### Search for the share of Ge replaced by Al that gives TiSiGe (Fdd2) a target volume per atom

At which share of Ge replaced by Al does TiSiGe (Fdd2) have a volume per atom of 15.03 Å³? A deviation of up to 0.02 Å³ is accepted. The search uses PBEsol calculations run in VASP. The set of accessible settings is limited to 0, 25, 50, 75 and 100 %.

Run 1: 50 %. Result: 14.82 Å³. This value is too low. One run does not show which way to go. A second run is therefore made at 75 %. It gives 14.93 Å³. Drawing a straight line through the last two runs puts the target at about 98 %. The run is made at 100 %, as close as possible. It gives 15.03 Å³. This matches the target of 15.03 Å³ closely enough. The search ends.